The aim was a shear modulus of 59.47 GPa for Ge (diamond), to within 0.60 GPa, by adjusting the share of Ge replaced by Si. The calculations used PBEsol in GPAW 26.7.0. Please keep in mind that only 0, 37.5, 50, 87.5 and 100 % can be computed. Intermediate settings are not accessible.

At 37.5 %, the calculation gives 54.12 GPa. This falls short of the target. To find out which direction raises it, a second run at 0 % was made, giving 47.08 GPa. Linearly, the target would be reached at about 66 %. The nearest setting available is 50 %, and it yields 56.31 GPa.

The last step went the right way but not far enough, so the next run was at 100 %, further on. It gave 61.19 GPa. A straight line through the last two runs reaches the target at about 82 %. The nearest available setting is 87.5 %, which gave 59.70 GPa. This meets the target within the tolerance. The search is complete after five runs.